We searched 13 films that contain phosphorus for one with an ionisation energy of 5.730 eV, within 0.030 eV, calculating the ionisation energy of each candidate in turn with r2SCAN in VASP.

Before the search began, we collected the mean nearest-neighbour distance of each candidate from earlier calculations, as shown in the table.

```
candidate           crystal structure    film  mean nearest-neighbour distance (Å)
In5Sb3P2(100)                    Imm2   4.4 Å                               2.5919
Al2In3As3P2(11-20)                R3m   4.1 Å                               2.4198
In5As4P(11-20)                    R3m   6.4 Å                               2.6042
AlIn2AsP2(010)                     Cm   4.1 Å                               2.3869
GaIn3P4(010)                       Cm  10.2 Å                               2.4418
AlTlAsP(11-20)                   P3m1  12.3 Å                               2.4526
MgGeP2(110)                     I-42d   4.1 Å                               2.2733
In4CdP4Se(11-20)                  R3m   8.4 Å                               2.5243
Mg2PCl(11-20)                   P-6m2   6.7 Å                               2.5314
KZnP(11-20)                  P6_3/mmc   8.1 Å                               2.5515
AlInAsP(100)                   Pmn2_1  10.2 Å                               2.4141
Al2InP3(11-20)                   P3m1   8.0 Å                               2.3624
Al2GaAs2P(010)                   Imm2  17.8 Å                               2.3918
```

For films that contain phosphorus, earlier results had shown that the mean nearest-neighbour distance and the ionisation energy mostly moved in opposite directions, with a larger mean nearest-neighbour distance giving a lower ionisation energy. We relied on this when choosing.

The first candidate was In5As4P(11-20), whose ionisation energy came out at 5.190 eV.

Since the value was too low, the next candidate had a smaller mean nearest-neighbour distance. This was In4CdP4Se(11-20), with a mean nearest-neighbour distance of 2.5243 Å, and it gave 5.518 eV.

A linear estimate based on the last two results gave a mean nearest-neighbour distance of about 2.4727 Å. AlTlAsP(11-20), with 2.4526 Å, came nearest of the candidates left and gave 4.992 eV.

AlTlAsP(11-20) did not follow the rule of thumb, and its result ended further from the target. The mean nearest-neighbour distance therefore did not fully decide the outcome, and we carried on. Because the last result was too low, MgGeP2(110), with a smaller mean nearest-neighbour distance of 2.2733 Å, was calculated next and gave 5.873 eV.

That was too high, so a crystal with a larger mean nearest-neighbour distance came next: Al2InP3(11-20), whose mean nearest-neighbour distance was 2.3624 Å. It gave 5.830 eV.

With the result too high, we chose AlIn2AsP2(010), whose mean nearest-neighbour distance of 2.3869 Å was larger. Its calculation gave 5.727 eV.

This crystal met the requirement, and no further candidates were checked.